## Setting the volume per atom of HfTi3Se8 (C2/m) by adjusting the biaxial strain in the (001) plane

Using r2SCAN in VASP 6.6.1, we look for the biaxial strain in the (001) plane that brings the volume per atom of HfTi3Se8 (C2/m) to 22.92 Å³, within 0.03 Å³. The set of possible runs is fixed: -0.75, 0, +0.75 and +1.5 %.

At 0 %, the first value obtained is 22.71 Å³. So far the result is too low, and we know that stretching a crystal usually gives it more volume. That points to +1.5 % as the next setting. It gives 23.16 Å³. A linear estimate from the last two runs gives about +0.70 %. The nearest setting we can use is +0.75 %, and it yields 22.94 Å³. That is within the tolerance, and the search is complete.